Tuning the mean nearest-neighbour distance of GaAs (zinc blende) by biaxial strain in the (001) plane

At which biaxial strain in the (001) plane does GaAs (zinc blende) reach a mean nearest-neighbour distance of 2.434 Å, within 0.002 Å? We answer this with Tersoff calculations in LAMMPS 22 Jul 2025. Any run has to use one of -4.5, -3, -1.5 and 0 %.

The first run, at -4.5 %, gives 2.405 Å. It is known that stretching a crystal usually moves its atoms apart. As the current value is too low, the search moves to -3 % and obtains 2.418 Å. Drawing a straight line through the last two points puts the target near -1.2 %. We run the closest available setting, -1.5 %, and get 2.433 Å. This lies within the tolerance of the target, so the search ends after three runs.